## Search among zinc-doped crystals for a given maximum gap near the Fermi level

Which of 13 zinc-doped crystals has a maximum gap near the Fermi level of 1.98 eV, within 0.20 eV? The maximum gap near the Fermi level is calculated with r2SCAN in the unnamed code, one candidate at a time. The table gives the change in volume per atom of the candidates, known from earlier calculations.

<table>
<tr><th>candidate</th><th>crystal structure</th><th>defect</th><th>change in volume (%)</th></tr>
<tr><td>CuBS2</td><td>I-42d</td><td>Zn-doped, cell of 40 atoms</td><td>0.49</td></tr>
<tr><td>GaCuTe2</td><td>I-42d</td><td>Zn-doped, cell of 40 atoms</td><td>1.60</td></tr>
<tr><td>AgBC4N4</td><td>P-43m</td><td>Zn-doped, cell of 40 atoms</td><td>4.82</td></tr>
<tr><td>CdCuAgSiSe4</td><td>I-4</td><td>Zn-doped, cell of 32 atoms</td><td>-1.33</td></tr>
<tr><td>Al2O3</td><td>R3m</td><td>Zn-doped, cell of 35 atoms</td><td>1.08</td></tr>
<tr><td>LiO</td><td>P6_3/mmc</td><td>Zn-doped, cell of 72 atoms</td><td>1.05</td></tr>
<tr><td>ScAl2InO6</td><td>R3</td><td>Zn-doped, cell of 40 atoms</td><td>1.95</td></tr>
<tr><td>LiSiBO4</td><td>I-4</td><td>Zn-doped, cell of 35 atoms</td><td>5.75</td></tr>
<tr><td>MnAlO3</td><td>P-1</td><td>Zn-doped, cell of 30 atoms</td><td>-1.10</td></tr>
<tr><td>Sr2TaAlO6</td><td>Fm-3m</td><td>Zn-doped, cell of 40 atoms</td><td>1.48</td></tr>
<tr><td>MnS</td><td>I-4m2</td><td>Zn-doped, cell of 32 atoms</td><td>-0.38</td></tr>
<tr><td>Mg2AlAgS4</td><td>I-42m</td><td>Zn-doped, cell of 40 atoms</td><td>-0.75</td></tr>
<tr><td>Cd2TeSe</td><td>P3m1</td><td>Zn-doped, cell of 32 atoms</td><td>-1.33</td></tr>
</table>

For zinc-doped crystals, earlier results link a larger change in volume per atom to a larger maximum gap near the Fermi level in most cases. The choice of the next candidate follows this trend.

The first candidate is Zn-doped Cd2TeSe, with a maximum gap near the Fermi level of 0.72 eV. The value is too low. With a larger change in volume per atom of 0.49 %, Zn-doped CuBS2 is next and gives 1.84 eV. This crystal meets the target of 1.98 eV within the tolerance and is the one that was looked for.